Which of 12 crystals of space group P3m1 has a minimum direct gap of 3.595 eV, to within 0.100 eV? We calculate the minimum direct gap with HSE06 in VASP 6.6.1, one candidate at a time. The geometries used here come from an earlier relaxation with PBE. The candidates and their known mean atomic masses are as follows.

| candidate | mean atomic mass (u) |
|---|---|
| ScCuS2 | 43.2 |
| ZnCd3Hg2Se5S | 102.6 |
| Li2CuBr2Cl | 45.4 |
| Al2GaSb3 | 81.5 |
| LaAlO3 | 42.8 |
| Cd3HgSeS3 | 89.1 |
| Cd8Te3Se4S | 101.9 |
| ScGaIn2N4 | 50.0 |
| ZnCd2Te2Se | 104.1 |
| ScInPN | 51.2 |
| Ti3Pt3SiGe2 | 100.2 |
| ScAlAs2 | 55.4 |

In earlier results for crystals of space group P3m1, candidates with a higher mean atomic mass have mostly had a smaller minimum direct gap, which points the search in a useful direction.

1. The first candidate is Ti3Pt3SiGe2, with a minimum direct gap of 2.192 eV.
2. Since this falls short, we choose a candidate with a lower mean atomic mass, namely ScAlAs2 (55.4 u). Its result is 2.432 eV.
3. Too low. The next candidate, LaAlO3, has a lower mean atomic mass (42.8 u) and gives 3.989 eV.
4. A linear estimate based on the last two results suggests a mean atomic mass of about 46.0 u. We therefore calculate Li2CuBr2Cl, whose mean atomic mass of 45.4 u is the nearest remaining, and find 3.615 eV.

So this crystal is the answer, matching 3.595 eV closely enough.